Here is the search for an effective electron mass of 0.13 mₑ, within 0.01 mₑ, among 13 crystals that contain mercury. Each candidate was calculated in turn with LDA in VASP.

From calculations done before, the minimum direct gap of each candidate is as follows:

```
candidate            minimum direct gap (eV)
Mg2Hg2Te2SeS (Pmm2)                    0.413
Mg3Cd4HgS8 (Pm)                        1.241
Be2Cd2HgTe5 (R3m)                      0.534
Mg2CdHg2Te5 (I-4m2)                    0.516
MgCd2HgTe4 (Pm)                        0.485
Zn5CdHg2Te8 (Pm)                       0.456
CsHgSbSe3 (Cmc2_1)                     1.011
Zn5HgTe6 (P3m1)                        0.489
MgCd2HgSe4 (I-42m)                     0.570
Mg2CdHg2S5 (I-4m2)                     0.843
Li3Hg2SbO6 (C2/m)                      0.973
Cd2HgF6 (Immm)                         1.812
Mg4HgO5 (Immm)                         1.713
```

Among crystals that contain mercury, a larger minimum direct gap has mostly gone with a larger effective electron mass in earlier results. That steered which candidate I picked next.

Starting with Zn5HgTe6, I got an effective electron mass of 0.06 mₑ. With the result too low, Mg2CdHg2S5 came next because of its larger minimum direct gap (0.843 eV). It gave 0.13 mₑ. That matches the target of 0.13 mₑ, so the search among the crystals ended here after two runs.